Which of 13 point defects in crystals that contain titanium reaches a substitution energy of 1.0 eV within 0.1 eV? We answer this by calculating each candidate in turn with PBEsol in VASP 6.6.1.

Earlier calculations give the distance to the site's neighbours of each candidate, as the table lists.

| candidate | crystal structure | defect | mean distance to neighbours (Å) |
|---|---|---|---|
| HfTiSi2C4 | P3m1 | Ga-doped, cell of 32 atoms | 2.06 |
| TiAl2Mo3C2 | P3m1 | B-doped, cell of 32 atoms | 2.13 |
| TiTaAl4 | Amm2 | Sn-doped, cell of 36 atoms | 2.89 |
| Ba3ZrTi2O9 | Cmm2 | N-doped, cell of 30 atoms | 2.03 |
| HfTi3Si8 | Amm2 | As-doped, cell of 36 atoms | 2.54 |
| TiTaC2 | R-3m | V-doped, cell of 28 atoms | 2.15 |
| Sr2ZrTiO6 | I4/m | Ta-doped, cell of 40 atoms | 2.00 |
| Ti8Si7Ge | Fmmm | Ga-doped, cell of 32 atoms | 2.74 |
| TiMoN2 | P-6m2 | W-doped, cell of 36 atoms | 2.12 |
| TiSiC2 | P3m1 | As-doped, cell of 36 atoms | 2.44 |
| TiBe12 | I4/mmm | Hf-doped, cell of 52 atoms | 2.70 |
| ZrTiMoSi6 | P2 | Y-doped, cell of 36 atoms | 2.77 |
| TiAl4Ag2Mo | P4/mmm | Ta-doped, cell of 32 atoms | 2.73 |

Earlier work on point defects in crystals that contain titanium shows the substitution energy mostly falling as the distance to the site's neighbours rises, so candidates with a larger distance to the site's neighbours are expected to have a lower substitution energy.

We begin with Ta-doped TiAl4Ag2Mo, which gives 0.4 eV. The value falls short, so we move to Hf-doped TiBe12, with a smaller distance to the site's neighbours of 2.70 Å. It returns −0.1 eV. The rule of thumb fails for Hf-doped TiBe12, whose result moves away from the target, showing that the distance to the site's neighbours does not settle everything. The search proceeds. Since the value lies below the target, we choose a smaller distance to the site's neighbours and calculate As-doped TiSiC2 (2.44 Å), which gives 1.0 eV. This crystal meets 1.0 eV, and the search concludes.